## Finding the biaxial strain in the (110) plane that gives Y2ScInN4 (I4/mmm) a target band gap

We want the band gap of Y2ScInN4 (I4/mmm) to come to 1.537 eV, give or take 0.030 eV, and we look for the biaxial strain in the (110) plane that does this. Each run is an mBJ calculation in VASP. Keep in mind that the structures were not relaxed with the same method: the relaxation was done with PBE. Only -2, -1, 0, +1 and +2 % can be chosen as settings for a run.

Our first calculation is at 0 %. It gives 1.340 eV.

That is too low, and from a single run we cannot tell which way to go. A second run at +2 % gives 1.016 eV.

From the last two runs, a straight line suggests -1.2 %. We take the nearest available setting, -1 %, and obtain 1.474 eV.

Right direction, not yet far enough. Going on to -2 % gives 1.553 eV.

With this, we are within the tolerance of the target, and no further runs are needed.

If we interpolate between the runs, the value of exactly 1.537 eV falls at about -1.80 %.